I am looking for a crystal among 10 crystals of space group P-3m1 whose density is 12.439 g/cm³, give or take 0.300 g/cm³. Each candidate is calculated separately with MACE-MPA-0 in MACE.

The mean atomic mass of each candidate is known in advance, as listed here.

<table>
<tr><th>candidate</th><th>mean atomic mass (u)</th></tr>
<tr><td>BaMg2Bi2</td><td>121</td></tr>
<tr><td>CsScW2O8</td><td>56</td></tr>
<tr><td>EuCd2Sb2</td><td>124</td></tr>
<tr><td>Fe5Pd</td><td>64</td></tr>
<tr><td>ZrHf2Pb3O9</td><td>81</td></tr>
<tr><td>Mg2PbS3</td><td>59</td></tr>
<tr><td>In2Au3</td><td>164</td></tr>
<tr><td>LaSc2N3</td><td>45</td></tr>
<tr><td>HfTa2SiC2</td><td>99</td></tr>
<tr><td>Sr3Hf2SnO9</td><td>59</td></tr>
</table>

Among crystals of space group P-3m1, a higher mean atomic mass has mostly gone with a higher density in earlier results, so I chose the next candidate on that basis.

The first candidate is LaSc2N3, with a density of 5.520 g/cm³. The value lies below the target, which points to a higher mean atomic mass. The next candidate is EuCd2Sb2, with 124 u, and it yields 6.828 g/cm³. Since the result is below the target, I picked a crystal with a higher mean atomic mass: In2Au3, at 164 u. It gives 12.333 g/cm³. The result meets the target value 12.439 g/cm³, so this is the crystal I was looking for.